## Candidates from films with (0001) faces with a target ionisation energy

Candidates: 8 films with (0001) faces. Target: an ionisation energy of 5.912 eV, within 0.060 eV. Method PBE+D3, code CP2K 2026.2, one candidate per run. All calculations start from structures previously relaxed with PBEsol. The table lists the band gap of every candidate, taken from earlier calculations.

```
candidate      crystal structure    film  band gap (eV)
CdSnO3(0001)                 R-3  10.0 Å          1.734
GaInO3(0001)                 R-3   4.7 Å          1.396
Ga2O3(0001)                 R-3c   4.5 Å          2.450
La2O3(0001)                P-3m1  12.1 Å          4.080
In2O3(0001)                 R-3c   7.3 Å          1.687
GeO2(0001)                P3_221   7.6 Å          2.681
Al2O3(0001)                 R-3c   8.7 Å          4.979
InCu3O2(0001)               R-3m  13.0 Å          0.250
```

Earlier results for films with (0001) faces show that those with a larger band gap mostly have a higher ionisation energy. This guides the choice.

Run 1 is In2O3(0001). Its ionisation energy is 6.804 eV. The result exceeds the target. Next is a crystal with a smaller band gap, InCu3O2(0001) (0.250 eV), which gives 4.323 eV. Linear estimate: band gap about 1.170 eV. Nearest remaining candidate: GaInO3(0001), at 1.396 eV. Result: 5.340 eV. Outcome: none. Interval for the band gap, from the results and the search rule: 1.396 eV to 1.687 eV. Untried candidates in that interval: none. Closest result: GaInO3(0001), 5.340 eV.